Selection among crystals of 5 elements by formation energy

Problem: from 9 crystals of 5 elements, find a crystal with a formation energy of -0.511 eV/atom (tolerance 0.080 eV/atom). The formation energy is computed with LDA in CP2K 2026.2 for one candidate at a time. The volume per atom of each candidate is known from earlier calculations and is listed below.

| candidate | volume per atom (Å³) |
|---|---|
| AlGa3TeSeS2 (P1) | 24.75 |
| Zn2AlAgSO3 (Cm) | 13.31 |
| ScInSiGeO7 (P1) | 11.86 |
| Bi2Sb6Te6Se5S (Pm) | 28.61 |
| GeSnSb4Te4S4 (Cm) | 26.87 |
| TiZnCdSnO6 (R3) | 11.23 |
| Mg2ZnCd3Se2S4 (P3m1) | 23.88 |
| Zn3Al3Sb2AsSe3 (Cm) | 24.06 |
| Rb2CaSnBrCl5 (Amm2) | 31.44 |

For crystals of 5 elements, earlier results indicate that a larger volume per atom mostly goes with a higher formation energy. The search uses this relation.

1. First, Bi2Sb6Te6Se5S is calculated, with a formation energy of -0.194 eV/atom.
2. The last value is too high. Choosing a smaller volume per atom leads to GeSnSb4Te4S4, with a volume per atom of 26.87 Å³, which gives -0.191 eV/atom.
3. The result for GeSnSb4Te4S4 does not follow the rule of thumb, since it is further from the target. The volume per atom is only part of the picture, and the search goes on. A candidate with a smaller volume per atom should bring the value down. The next one is Zn3Al3Sb2AsSe3, whose volume per atom is 24.06 Å³, and it gives -0.470 eV/atom.

With a result this close to -0.511 eV/atom, this crystal is the one looked for, and the search is complete.